**A target transverse speed of sound among crystals that contain tellurium**

Calculations with PET-OMat-S+D3(BJ) in UPET search 8 crystals that contain tellurium for a transverse speed of sound of 2.128 km/s, within 0.030 km/s. One candidate is calculated at a time.

The table lists the candidates with their known mean atomic mass.

<table>
<tr><th>candidate</th><th>mean atomic mass (u)</th></tr>
<tr><td>Zn2TeSe (I-42d)</td><td>84.3</td></tr>
<tr><td>AlGaCu2Te4 (I-4)</td><td>91.8</td></tr>
<tr><td>Ga2Te5 (I4/m)</td><td>111.1</td></tr>
<tr><td>ZnHg2Te3 (I-4m2)</td><td>141.6</td></tr>
<tr><td>Hg2TeSe (R3m)</td><td>151.9</td></tr>
<tr><td>Zn4Te2SeS (P-42m)</td><td>78.5</td></tr>
<tr><td>HgCdTe2 (R3m)</td><td>142.1</td></tr>
<tr><td>Cd4TeS3 (P-4m2)</td><td>84.2</td></tr>
</table>

The search was guided by earlier results for crystals that contain tellurium. In these, the transverse speed of sound is mostly lower where the mean atomic mass is higher. The search starts with HgCdTe2. The result is 1.323 km/s. This falls short of the target. Cd4TeS3 is chosen next, since its mean atomic mass of 84.2 u is lower. The result is 1.637 km/s. This lies below the target. A lower mean atomic mass is needed. Zn4Te2SeS has 78.5 u and gives 2.147 km/s. The crystal meets the condition. The search took three runs.